At which biaxial strain in the (0001) plane does the volume per atom of V2WN3 (P3) come to 9.48 Å³, within 0.02 Å³? I answered this with calculations using PBEsol in VASP. Only -1, 0, +1 and +2 % can be used as settings.

Starting at 0 %, I obtain 9.62 Å³.

The value so far is too high. Since stretching a crystal usually gives it more volume, I moved to -1 %, which gave 9.48 Å³. The run at -1 % gives 9.48 Å³, which meets the target of 9.48 Å³.